# Locating the biaxial strain in the (0001) plane at which MoTeS (R3m) attains a required mean nearest-neighbour distance

The aim here is to find the biaxial strain in the (0001) plane for which MoTeS (R3m) has a mean nearest-neighbour distance of 2.4864 Å, to within 0.0020 Å. Calculations were carried out with CP2K 2026.2 at the LDA level. Runs are available at -3, -1.5, 0, +1.5 and +3 % and at no other settings.

Starting at 0 %, we obtain 2.5049 Å.

The value obtained so far is too high. Since stretching a crystal usually moves its atoms apart, the next run was made at −3 %, which gives 2.4860 Å. The target of 2.4864 Å is met at −3 %, where the value is 2.4860 Å. This required two runs in total.